# Searching among crystals of space group P-3m1 for a given maximum zone-centre phonon frequency without LO shift

Here the question is which crystal among 12 crystals of space group P-3m1 reaches a maximum zone-centre phonon frequency without LO shift of 552 cm⁻¹, within 60 cm⁻¹. We calculate the maximum zone-centre phonon frequency without LO shift candidate by candidate with PBEsol in Quantum ESPRESSO 7.5.

From earlier calculations we know the mean nearest-neighbour distance of each candidate, and these values are collected in the table that follows.

```
candidate    mean nearest-neighbour distance (Å)
SrGa2H2                                    1.866
CsKBr2                                     3.376
MgBe2P2                                    2.289
Cs2PtC2                                    2.209
Zr2HfCN2                                   2.260
BaMg2P2                                    2.747
Rb2PtC2                                    2.154
K2PtC2                                     2.098
Sr3SeS2                                    3.010
BaMgAg2P2O8                                1.795
CaMg2Sb2                                   2.916
Ti3CN2                                     2.109
```

We can guide the search with a trend seen in earlier results for crystals of space group P-3m1: where the mean nearest-neighbour distance is larger, the maximum zone-centre phonon frequency without LO shift is mostly lower. Our first choice is Ti3CN2. Its maximum zone-centre phonon frequency without LO shift is 662 cm⁻¹. The result lies above the target. Following the rule of thumb, we pick a crystal whose mean nearest-neighbour distance is larger, namely Cs2PtC2 (2.209 Å), and obtain 1815 cm⁻¹. Against our expectation, the result for Cs2PtC2 moved away from the target, a reminder that the mean nearest-neighbour distance is only a rough guide. The search continues. Since we are above the target, the next candidate should have a larger mean nearest-neighbour distance. We choose Sr3SeS2, whose mean nearest-neighbour distance is 3.010 Å, and get 254 cm⁻¹. From the last two results, a linear estimate gives a mean nearest-neighbour distance of roughly 2.857 Å. Among the candidates left, CaMg2Sb2 is nearest with 2.916 Å. The result is 244 cm⁻¹. The result for CaMg2Sb2 moved away from the target, against the rule of thumb, so the mean nearest-neighbour distance is not all that counts. We continue the search. Since we are below the target, the next candidate should have a smaller mean nearest-neighbour distance. We choose MgBe2P2, whose mean nearest-neighbour distance is 2.289 Å, and get 526 cm⁻¹. The search among the crystals is complete, since this one meets the target of 552 cm⁻¹.